**Tuning the volume per atom of Ru2B3 (P6_3/mmc) by biaxial strain in the (0001) plane**

At which biaxial strain in the (0001) plane does the volume per atom of Ru2B3 (P6_3/mmc) reach 9.38 Å³, within 0.02 Å³? Calculations with r2SCAN in the unnamed plane-wave code answer the question. Calculations are available only at -1, -0.5, 0, +0.5 and +1 %.

The search begins at −0.5 %, which gives 9.28 Å³.
The value found up to this point is too low. Stretching a crystal usually gives it more volume, so the search moves to +0.5 %, where the result is 9.43 Å³.
Drawing a straight line through the last two results puts the target near +0.17 %. The run is made at 0 %, the nearest available setting, and gives 9.35 Å³.
Neither 0 % nor +0.5 % gives a result within the tolerance, even though they are neighbours and the target of 9.38 Å³ lies between their results. The closer one is 0 %, at 9.35 Å³. A straight-line estimate puts the target at about +0.19 %.